### The shear modulus of crystals that contain sodium: a screening study

Here the question is which of 11 crystals that contain sodium reaches a shear modulus of 72.13 GPa, give or take 3.00 GPa. The shear modulus is computed for one candidate at a time, with SevenNet-0 in SevenNet.

For each candidate, the formation energy is available from earlier calculations:

| candidate | structure | formation energy (eV/atom) |
|---|---|---|
| Na3BrCl2 | P-6m2 | -1.7661 |
| NaLiTa2O6 | Pmm2 | -2.6781 |
| Na6BiSbO8 | P2 | -1.5476 |
| Na2LiSbO4 | P-6m2 | -1.3604 |
| Na3InO2 | Pmmm | -0.9910 |
| NaCu3O2 | R-3m | -0.6804 |
| NaLi2Lu3Rh3Sb3 | Imm2 | -0.6711 |
| K5NaTe3 | P-62m | -0.9365 |
| NaLaTi2O6 | P4/mmm | -3.0777 |
| NaAuHg | P-6m2 | -0.2555 |
| NaLiSc2F8 | P2/m | -3.4927 |

We can use a trend from earlier results for crystals that contain sodium: those with a higher formation energy mostly show a lower shear modulus.

Starting with Na6BiSbO8, we obtain 36.74 GPa.

The result is too low. Going to a lower formation energy leads us to NaLiTa2O6 (formation energy -2.6781 eV/atom), with a result of 71.50 GPa.

This crystal meets the target within the tolerance, and no further candidates need to be checked.